How I picked one of the crystals that contain magnesium for its formation energy

The question is which of 11 crystals that contain magnesium has a formation energy of −2.100 eV/atom, within 0.080 eV/atom. I calculated the formation energy one candidate at a time with MACE-MPA-0 in MACE.

From earlier calculations I already had the mean nearest-neighbour distance of each candidate:

| candidate | mean nearest-neighbour distance (Å) |
|---|---|
| Na4Mg2SeS3 (Fmm2) | 2.673 |
| MgGeSe3 (R-3) | 2.605 |
| Mg4SnO5 (R-3m) | 2.169 |
| Mg2BeB2O6 (Pnn2) | 1.542 |
| MgCdSe2 (R3m) | 2.624 |
| MgAl (Imma) | 2.991 |
| Mg2GeS2O2 (Cm) | 2.027 |
| MgZnCd2S4 (P3m1) | 2.452 |
| LuMgZn2 (Heusler) | 2.931 |
| MgCu5O6 (P3m1) | 1.959 |
| MgZn2HgO4 (P3m1) | 2.032 |

Among crystals that contain magnesium, a larger mean nearest-neighbour distance has mostly gone with a higher formation energy in earlier results. I relied on that when picking candidates.

I began with MgAl. Its formation energy comes out at 0.023 eV/atom. Since the value is too high, the next choice is MgCu5O6, whose mean nearest-neighbour distance is smaller at 1.959 Å. The result is −0.922 eV/atom. With the value too high, the next candidate is Mg2BeB2O6, with a smaller mean nearest-neighbour distance (1.542 Å). It yields −2.633 eV/atom. After three runs, I have to stop here without a match. Going by the results so far and the rule I used to choose candidates, the crystal I'm after should have a mean nearest-neighbour distance between 1.542 Å and 1.959 Å, but none of the candidates I haven't tried yet falls in that range. The closest I got was −2.633 eV/atom for Mg2BeB2O6.